### Matching a set value of minimum direct gap in a screen of crystals of four elements

The question addressed was which of 12 crystals of four elements attains a minimum direct gap of 2.3 eV, within 0.2 eV. The minimum direct gap was calculated successively for single candidates, using HSE06@PBE with GPAW 26.7.0. The calculations were based on structures relaxed in advance with r2SCAN. For all candidates, the mean atomic mass was known beforehand. The values are given below.

```
candidate           mean atomic mass (u)
GaInAsP (Pmn2_1)                    72.6
HfGeSn2O8 (Cmm2)                    51.4
Na2ZnSiO4 (C222_1)                  25.4
LaAl2Bi5O12 (Cm)                    71.5
Sr2HfSnO6 (Fm-3m)                   56.8
KHf2BiO6 (Fm-3m)                    70.1
NaZnBO3 (C2/c)                      24.5
MgIn4CdSe8 (F-43m)                  87.7
Sr2TaAlO6 (P4/mmm)                  47.9
Mg2SiGeO6 (R3)                      24.5
K2TaNbO6 (P4/mmm)                   44.8
Cs2LiYCl6 (Fm-3m)                   57.4
```

Since, for crystals of four elements, a higher mean atomic mass has mostly been accompanied by a smaller minimum direct gap in earlier results, candidates are chosen with this in view.

1. For HfGeSn2O8, calculated first, the result was 3.6 eV.
2. The value exceeds the target. Accordingly, KHf2BiO6, whose mean atomic mass is higher at 70.1 u, was calculated next and yielded 2.4 eV.

This crystal meets the tolerance and is recorded as the result of the search, which required two runs.